The minimum direct gap of Si3N4 (P6_3/m) is to be brought to 4.18 eV, within 0.02 eV, by choosing the biaxial strain in the (11-20) plane. The calculations use the unnamed code with PBEsol. Calculations can be done at -0.8, 0, +0.8 and +1.6 % and at no other setting.

The first run, at 0 %, gives 4.39 eV.

Too high as it stands, the result leaves the direction open, so a second run is made at +0.8 %, giving 4.29 eV.

A straight line through the two latest results crosses the target near +1.68 %. The closest available setting is +1.6 %, and it yields 4.18 eV.

The result lies close enough to 4.18 eV, so the search stops after three runs.